The target is an electron affinity of 3.85 eV, with a tolerance of 0.04 eV, among 12 films with (11-20) faces that contain phosphorus. Each candidate is calculated separately with LDA in SIESTA. These runs start from structures that had already been relaxed with PBEsol.

The band gap of each candidate is already known from earlier calculations:

| candidate | crystal structure | film | band gap (eV) |
|---|---|---|---|
| GaInP2(11-20) | P3m1 | 8.0 Å | 1.6 |
| GaAlP2(11-20) | P3m1 | 7.7 Å | 1.7 |
| AlGa4P5(11-20) | R3m | 7.7 Å | 1.1 |
| NaLi5P2(11-20) | P3m1 | 10.8 Å | 1.1 |
| GaIn2AsP2(11-20) | P3m1 | 8.2 Å | 1.2 |
| Al2GaAs2P(11-20) | P3m1 | 7.9 Å | 1.1 |
| AlGaPN(11-20) | R3m | 8.6 Å | 0.3 |
| Al2AsP(11-20) | R3m | 9.9 Å | 0.8 |
| Al3In2AsP4(11-20) | R3m | 6.0 Å | 0.5 |
| GaBP2(11-20) | P3m1 | 7.0 Å | 0.9 |
| AlGa2In2P5(11-20) | R3m | 7.9 Å | 1.2 |
| Ga4InP5(11-20) | R3m | 3.9 Å | 1.8 |

Earlier results for films with (11-20) faces that contain phosphorus show that those with a larger band gap mostly have a smaller electron affinity. That guides the choice of the next candidate.

First up is GaIn2AsP2(11-20). Its electron affinity comes out at 4.09 eV. Too high. The next candidate is GaInP2(11-20), whose band gap is larger at 1.6 eV, and it gives 3.85 eV. That is within the tolerance, so this crystal is the one being looked for.